**Density of NdMn2Si2 (I4/mmm) as a function of strain along [001] under uniaxial stress**

For NdMn2Si2 (I4/mmm), which strain along [001] under uniaxial stress gives a density of 6.210 g/cm³, within 0.004 g/cm³? Each run is a PET-OMat-S calculation in UPET. The set of possible settings is fixed. It consists of -2, -1, 0, +1 and +2 %.

First run: 0 %, giving 6.260 g/cm³. Because stretching a crystal usually lowers its density and the current value is too high, the next setting to try is +1 %. This yields 6.237 g/cm³.

Draw a straight line through the last two results. It meets the target at roughly +2.2 %. Next run: +2 %, giving 6.213 g/cm³. This lies within the tolerance. The search ends.